**Matching a target volume per atom within crystals that contain fluorine**

Goal: among 14 crystals that contain fluorine, find one whose volume per atom is 10.56 Å³, allowing 0.20 Å³ either way. We run r2SCAN in the unnamed plane-wave code for one candidate at a time.

The table below gives the mean atomic mass of each candidate, which is known beforehand.

```
candidate         mean atomic mass (u)
MgF2 (rutile)                    20.77
Li2PbF6 (P321)                   37.23
SrCaF4 (P4/nmm)                  33.95
Li2NbF6 (P-31m)                  24.53
CaF2 (fluorite)                  26.02
Li6Si2SnF18 (P3)                 20.68
Li6SiSn2F18 (P3)                 24.04
PbF2 (Pnma)                      81.73
SrF2 (fluorite)                  41.87
CaF2 (P6_3/mmc)                  26.02
Li2HfF6 (P-31m)                  34.04
Li2SnF6 (P321)                   27.40
Li2SiF6 (P321)                   17.33
Li2GeF6 (P321)                   22.28
```

The choice is guided by a trend seen in earlier results for crystals that contain fluorine: the ones with a higher mean atomic mass mostly have a larger volume per atom. Starting with Li2SiF6, we get 9.63 Å³. That is too low. The next candidate, Li2NbF6, has a higher mean atomic mass (24.53 u) and gives 10.69 Å³. This is close enough to the target of 10.56 Å³, so the search ends with this crystal after two runs.